**Which pressure brings CdSe (zinc blende) to the wanted longitudinal speed of sound?**

The task is to find the pressure that brings the longitudinal speed of sound of CdSe (zinc blende) to 3.69 km/s, within 0.01 km/s. Calculations with PBEsol in Quantum ESPRESSO answer it. We restrict the search to 0, 1, 2, 3 and 4 GPa, since the setup allows runs at these settings only.

Our first run uses 0 GPa and returns 3.56 km/s.

Because the first run starts at the end of the available range and falls short of the target, the search continues only on the remaining side. Setting 2 GPa follows and yields 3.70 km/s.

This falls within the tolerance, which completes the search in two runs.

An interpolation between the runs puts the exact value of 3.69 km/s at about 1.86 GPa.